The thickness of a film with (010) faces that brings the mean nearest-neighbour distance of Ta3CN2 (Amm2) to 2.0667 Å ± 0.0030 Å is sought, using PET-OMAD-S in UPET 0.3.1. Only the following settings are available for runs: 4.6, 9.2, 13.8 and 18.5 Å.

Run 1 is at 9.2 Å: 2.0427 Å. The first value was too low. A run at 4.6 Å, made to find the direction, gives 1.9956 Å. The last step went the wrong way. The next run, on the other side at 13.8 Å, gives 2.0589 Å. Not far enough yet. A run further on, at 18.5 Å, gives 2.0668 Å. The result lies within the tolerance, and no further runs are needed.